Among 11 crystals of space group P4/mmm, which has a Young's modulus of 401 GPa, within 20 GPa? We calculate the Young's modulus for one candidate after another with PBEsol in VASP 6.6.1. From earlier calculations, the candidates have the following volume per atom:

| candidate | volume per atom (Å³) |
|---|---|
| Sc2GaCo | 16.479 |
| Ba2TaSnO6 | 14.507 |
| HfMoC2 | 11.073 |
| Ta3NbC4 | 10.974 |
| Tl2IBr | 38.361 |
| TiMoC2 | 9.965 |
| ZnAg | 15.168 |
| BaHf2SnO6 | 14.040 |
| La2PSe | 26.912 |
| Tl3I2Br | 33.576 |
| ZrMoC2 | 11.298 |

The choice is guided by a trend seen in earlier results for crystals of space group P4/mmm: a larger volume per atom mostly comes with a lower Young's modulus. We begin with ZnAg and obtain 67 GPa. The result falls short of the target. We therefore choose Ta3NbC4, whose volume per atom is smaller (10.974 Å³), and obtain 533 GPa. From the last two results, a linear estimate gives a volume per atom of roughly 12.162 Å³. Among the candidates left, ZrMoC2 is nearest with 11.298 Å³. The result is 466 GPa. This result is too high. A crystal with a larger volume per atom is tried next. That is Ba2TaSnO6, with a volume per atom of 14.507 Å³. It gives 202 GPa. The result is below target, so a smaller volume per atom is called for. BaHf2SnO6 has 14.040 Å³ and comes out at 239 GPa. The search for a crystal with 401 GPa ends without a match. The rule and the results so far place the required volume per atom between 11.298 Å³ and 14.040 Å³. No untried candidate has volume per atom in this range. The closest of the computed values was that of ZrMoC2, namely 466 GPa.